We search for the biaxial strain in the (001) plane at which the mean nearest-neighbour distance of GaP (zinc blende) reaches 2.3595 Å within 0.0009 Å, computing each run with PBEsol in VASP. Runs are possible only at 0, +0.5, +1 and +1.5 %, and the search therefore stays within this set.

We begin with a run at +0.5 %. It gives 2.3579 Å.

The current value is too low. Since stretching a crystal usually moves its atoms apart, the search moves to +1 %, which gives 2.3622 Å.

The search ends without a match. Settings +0.5 % and +1 % sit next to each other and their results enclose 2.3595 Å, yet both miss the tolerance. The nearer one is +0.5 % at 2.3579 Å. Interpolating linearly between them gives roughly +0.69 %.